8 crystals that contain lutetium are candidates. Goal: band gap 0.855 eV within 0.200 eV. The band gap of each is computed in turn with LAK in VASP 6.6.1. The calculations use structures relaxed earlier with LDA. Known mean atomic mass for all candidates:

<table>
<tr><th>candidate</th><th>mean atomic mass (u)</th></tr>
<tr><td>Lu2CdS4 (spinel)</td><td>84</td></tr>
<tr><td>LuScAl2O6 (I-42m)</td><td>37</td></tr>
<tr><td>Lu2SiGe (Pmn2_1)</td><td>113</td></tr>
<tr><td>Lu2AlGaO6 (C2/m)</td><td>54</td></tr>
<tr><td>Lu2ScNb (Pmm2)</td><td>122</td></tr>
<tr><td>LuYN2 (P4/mmm)</td><td>73</td></tr>
<tr><td>LuTaSi2O8 (I-4m2)</td><td>45</td></tr>
<tr><td>LuMo6S8 (R-3)</td><td>67</td></tr>
</table>

For crystals that contain lutetium, earlier results indicate that band gaps mostly fall as mean atomic masses rise. Candidates are chosen accordingly.

The first candidate is Lu2SiGe, with a band gap of 0.000 eV. Below target. LuYN2, whose mean atomic mass is lower at 73 u, gives 0.728 eV. This is the crystal that was sought. The search ends.